At which pressure does the heat capacity at 300 K of ZrH2 (I4/mmm) reach 9.7 J/(K·mol of atoms), to within 0.1 J/(K·mol of atoms)? Calculations with PET-OMAD-S in UPET answer this. The choice is restricted to 0, 5, 10 and 15 GPa.

A first run is made at 0 GPa. It gives 10.3 J/(K·mol of atoms).

Since the first run sat at the edge of the available settings and its value was too high, the remaining settings all lie on one side. Of these, 5 GPa is tried next and gives 9.7 J/(K·mol of atoms). That is within the tolerance, so the search ends here.